**Searching among crystals of space group I-4m2 that contain sulfur for a prescribed effective electron mass**

The question here is which of 9 crystals of space group I-4m2 that contain sulfur has an effective electron mass of 0.31 mₑ, within 0.01 mₑ. The effective electron mass is calculated with r2SCAN in VASP, for one candidate at a time. The crystal structures used here had been relaxed beforehand with PBEsol.

For each of the candidates, the band gap has been determined in previous calculations. The values are as follows.

```
candidate,band gap (eV)
Cd5TeS4,1.0
Mg2HgSe2S,1.6
Cd2HgSe2S,0.5
Mg5TeS4,2.2
Zn5TeS4,1.6
Zn2HgSe2S,0.9
CaLiAgS2,1.2
MgHg2S3,0.9
ZrHfSi2S8,2.0
```

The candidates are chosen with a rule drawn from earlier results for crystals of space group I-4m2 that contain sulfur, in which those with a larger band gap have mostly shown a larger effective electron mass.

1. A first calculation, for Zn5TeS4, gives 0.19 mₑ.
2. This is too low, so a crystal with a larger band gap comes next: Mg5TeS4, whose band gap is 2.2 eV. It gives 0.31 mₑ.

The value lies within the tolerance, so this is the crystal the search was meant to find.